Finding the strain along [111] under uniaxial stress at which Al (fcc) reaches a target Fermi velocity

The aim was to find the strain along [111] under uniaxial stress that brings the Fermi velocity of Al (fcc) to 15.01 ×10⁵ m/s, within a tolerance of 0.02 ×10⁵ m/s, on the basis of PBE calculations carried out in Quantum ESPRESSO. Runs can be carried out only at -2, -1, 0, +1 and +2 %, with no intermediate settings.

We began at +2 %, which yields 15.19 ×10⁵ m/s. With the first run placed at one end of the range of settings and its result too high, all remaining candidates lie on a single side. Among them, 0 % comes next, and it gives 15.12 ×10⁵ m/s. A straight line through the last two runs reaches the target at about -3.1 %. The nearest available setting is -2 %, which gives 14.85 ×10⁵ m/s. The linear estimate based on the last two runs is about -0.8 %, and the closest setting that can be used, -1 %, gives 15.00 ×10⁵ m/s. With this result inside the tolerance, the search stops, having taken four runs in total.